**Selection among crystals of space group P-4m2 by minimum direct gap**

The aim is to identify which of 13 crystals of space group P-4m2 has a minimum direct gap of 4.359 eV, within 0.100 eV. The minimum direct gap is calculated for one candidate at a time, using HSE06@PBE in GPAW. Prior to these calculations, all structures were relaxed with PBEsol. Each candidate is listed below together with its mean atomic mass, which is already known.

| candidate | mean atomic mass (u) |
|---|---|
| AlIn5P6 | 65.58 |
| ZrHf3S8 | 73.60 |
| AlBN2 | 16.45 |
| Al3BSb4 | 72.35 |
| TaBiO4 | 75.65 |
| LaTaO4 | 63.98 |
| YAlN2 | 35.98 |
| MgZnS2 | 38.45 |
| Ga3AlAs4 | 66.98 |
| ZrHf3O8 | 62.89 |
| Al3GaIn2P6 | 47.18 |
| ZnPbTe2 | 131.94 |
| CdHgS2 | 94.28 |

Among crystals of space group P-4m2, a higher mean atomic mass has mostly been found together with a smaller minimum direct gap in earlier results, and the search is directed accordingly.

The first candidate is Al3GaIn2P6, whose minimum direct gap comes out as 2.338 eV.

As the result is too low, a candidate with a lower mean atomic mass is taken next. For AlBN2 (16.45 u), the calculation gives 4.445 eV.

This is the crystal that was sought, and the search concludes here.